Search among films that contain aluminium for a given ionisation energy

Among 14 films that contain aluminium, one with an ionisation energy of 6.2 eV, within 0.1 eV, was sought by calculating candidates in sequence with VASP 6.6.1 and PBEsol. I list below the mean nearest-neighbour distance of the candidates, as known from earlier calculations.

\begin{tabular}{lrrr}
\hline
candidate & crystal structure & film & mean nearest-neighbour distance (Å) \\
\hline
AlGaSbAs(11-20) & – & 8 Å, Sb at the surface & 2.4731 \\
NaAlSi(100) & P4/nmm & 4.1 Å & 2.5928 \\
AlIn2SbAs2(11-20) & P3m1 & 8.6 Å & 2.5728 \\
Al2In2As3P(010) & Cm & 10.3 Å & 2.4488 \\
ScAlMgO4(11-20) & R3m & 4.9 Å & 1.8950 \\
Al2GaP3(100) & Imm2 & 7.7 Å & 2.3331 \\
AlBAsN(11-20) & R3m & 8.1 Å & 1.7316 \\
Al5B2N7(110) & – & 11 Å, B at the surface & 1.7421 \\
ScAlO3(001) & Pnma & 4.9 Å & 1.8813 \\
AlInP2(100) & Pmn2\_1 & 6.0 Å & 2.3837 \\
Al5GaN6(10-10) & P31m & 4.7 Å & 1.8300 \\
Al4Sb3As(010) & Cm & 8.6 Å & 2.5572 \\
InAlN2(100) & Pmn2\_1 & 6.6 Å & 1.8981 \\
Al5SbAs3P(010) & Cm & 6.1 Å & 2.4326 \\
\hline
\end{tabular}

Among films that contain aluminium, a larger mean nearest-neighbour distance has mostly gone with a lower ionisation energy in earlier results. This guided the choice of candidates.

I began with Al5B2N7(110), which gave 6.5 eV. To bring the value down, I chose ScAlO3(001), whose mean nearest-neighbour distance is larger at 1.8813 Å. Its result was 6.2 eV. That places the crystal within the tolerance, and the search among the candidates ended there.